A search of single layers for a prescribed energy above the bulk

This entry searches 16 single layers for an energy above the bulk of 0.69 J/m², allowing a deviation of 0.02 J/m². Each candidate is calculated separately with r2SCAN+D3(BJ) in VASP. Earlier calculations provide the mean nearest-neighbour distance for every candidate. These values are given in the following table.

| candidate | mean nearest-neighbour distance (Å) |
|---|---|
| Pt2Sn2SeS7 | 2.4513 |
| Mo4Te2SeS5 | 2.4603 |
| GaIn2SeS3 | 2.4523 |
| Hf2SnS6 | 2.5208 |
| NbSe2 | 2.6010 |
| Ga3InSe4 | 2.4751 |
| Hf3Te2Se3S | 2.6653 |
| InTe | 2.8149 |
| AgF2 | 2.0875 |
| Ga4TeSe3 | 2.4689 |
| ZnSn5O6 | 2.1199 |
| ZrIN | 2.4197 |
| Sn2TeSe2S | 2.6808 |
| Cd2I3Cl | 2.8738 |
| Ge3Sb2O9 | 1.7740 |
| PtSeS | 2.4237 |

Among single layers, a larger mean nearest-neighbour distance has generally gone together with a lower energy above the bulk in earlier results, and the search makes use of this. The first candidate is Sn2TeSe2S, for which the energy above the bulk comes out as 0.28 J/m². The value lies below the target. The search therefore turns to Ge3Sb2O9, whose mean nearest-neighbour distance of 1.7740 Å is smaller, and obtains 0.68 J/m². The search thus ends with this crystal, whose value matches the target of 0.69 J/m² within the tolerance.